We want the pressure at which the band gap of MgZn2O3 (R3) comes to 1.42 eV, give or take 0.01 eV. Calculations with PBEsol in CP2K should tell us. We can run the calculations at 0, 5, 10 and 15 GPa and at no other settings.

Our first run is at 0 GPa. It comes out at 1.27 eV. The starting run used an end-of-range setting, and the result undershot. Only one side is left to try, so 5 GPa comes next, with a result of 1.35 eV.

The straight line through the two most recent runs hits the target around 9.4 GPa. At 10 GPa, the nearest available setting, we get 1.42 eV. That is inside the tolerance, so the search stops here after three runs.